Calculations with PBE+D3(BJ) in VASP 6.6.1 are used to find, among 12 crystals of three elements, one whose longitudinal speed of sound is 6.904 km/s within 0.100 km/s. Candidates are taken one at a time. The following table lists the volume per atom of the candidates, drawn from calculations carried out earlier.

| candidate | structure | volume per atom (Å³) |
|---|---|---|
| KNbCl6 | F-43m | 29.50 |
| MgHgS2 | P3m1 | 24.04 |
| Sr3MgO4 | Pm-3m | 15.68 |
| ZnHgS2 | P3m1 | 22.51 |
| LiMgF3 | cubic perovskite | 11.64 |
| CuSnO2 | I4mm | 15.69 |
| NaMgF3 | cubic perovskite | 11.95 |
| KMgF3 | cubic perovskite | 12.88 |
| Zn3SeS2 | C222 | 18.49 |
| MgAgF3 | cubic perovskite | 12.23 |
| SrCaH4 | P4/nmm | 14.52 |
| In2AsP | P-4m2 | 27.02 |

In earlier results for crystals of three elements, a lower longitudinal speed of sound was mostly found where the volume per atom was larger. This relation, limited to crystals of three elements, is used to select candidates.

Beginning with MgAgF3, the result is 5.194 km/s. This is too low, so the next candidate has a smaller volume per atom: LiMgF3, with 11.64 Å³. It gives 7.271 km/s. Too high, so the search moves to a larger volume per atom. NaMgF3, at 11.95 Å³, yields 6.855 km/s. Being within the tolerance, this crystal satisfies the search, and no further candidates are examined.